Which of 12 crystals that contain lithium has a density of 5.3 g/cm³ within 0.4 g/cm³? To answer this, the density was calculated candidate by candidate using LDA in VASP 6.6.1.

Known values of the mean atomic mass for the candidates are as follows.

| candidate | structure | mean atomic mass (u) |
|---|---|---|
| LiW | Fd-3m | 95.4 |
| LiC | Immm | 9.5 |
| Li5Os3 | Im-3m | 75.7 |
| Li3Zn | Cu3Au type | 21.5 |
| LiCl | NiAs type | 21.2 |
| Li5Pb3 | Fmmm | 82.0 |
| Li3Ti2O4 | C2/m | 20.1 |
| Li2Hg | antifluorite | 71.5 |
| LiIn | Fd-3m | 60.9 |
| LiAlH4 | P4/mmm | 6.3 |
| Li2Se | antifluorite | 31.0 |
| Li5Pb3 | Im-3m | 82.0 |

The choice of candidates relied on earlier results for crystals that contain lithium, in which the density is mostly higher where the mean atomic mass is higher.

Starting with Li2Hg, the density comes out as 5.9 g/cm³.

The result is too high. The next candidate, LiIn, has a lower mean atomic mass (60.9 u) and gives 5.5 g/cm³.

With this result within the tolerance, the search is complete. It required two runs.